The task: find the share of Ga replaced by Al that gives Ga2InN3 (Cm) a lattice parameter c of 7.89 Å, within 0.01 Å. We calculate with PBEsol+D3(BJ) in SIESTA. We restrict the search to the settings we can compute, which are 0, 25, 50, 75 and 100 %.

At 100 % the calculation gives 7.75 Å. With the first run placed at the extreme end of the range and its result too low, the search could only move in one direction. 75 % was therefore tried next, giving 7.78 Å. One step more in the same direction: 50 %. The result is 7.81 Å. We are closer but not there. So we continue to 25 % and get 7.85 Å. The value moves toward the target but stops short. We push on to 0 %. This gives 7.89 Å. This is close enough. We end the search here.